Adjusting share of O replaced by S to reach a chosen refractive index in Li4GeO4 (Cmcm)

The question addressed is which share of O replaced by S gives Li4GeO4 (Cmcm) a refractive index of 2.12 to within 0.02. The answer comes from a series of PBE calculations in VASP 6.6.1. No runs can be made between the listed settings, which are 0, 12.5, 50, 75 and 100 %.

The initial run is made at 75 % and returns 2.05. This is too low, and a single run does not show which way the setting should move, so a second run follows at 50 %. It gives 1.95.

Following a straight line through the previous two runs, the target should lie near 93 %. The nearest setting that can be used is 100 %, and it yields 2.11. This result lies within the tolerance around the target of 2.12, so the search stops here after three runs.